The question is which share of Zn replaced by Mg gives LaZn (CsCl type) a density of 5.34 g/cm³, within a tolerance of 0.10 g/cm³. Each step is a calculation with PBE, carried out in the unnamed code. Runs are available at 0, 25, 50, 75 and 100 % and at no other settings.

The search begins at 100 %, where the result is 4.34 g/cm³.

Since the opening run was already at an extreme setting and fell short, the search could only move in one direction from there. It turned next to 75 %, which yields 4.81 g/cm³.

A linear estimate from the last two runs points to roughly 47 %, so the next run uses the nearest available setting, 50 %, and yields 5.30 g/cm³.

This result is close enough to the target of 5.34 g/cm³, and the search stops.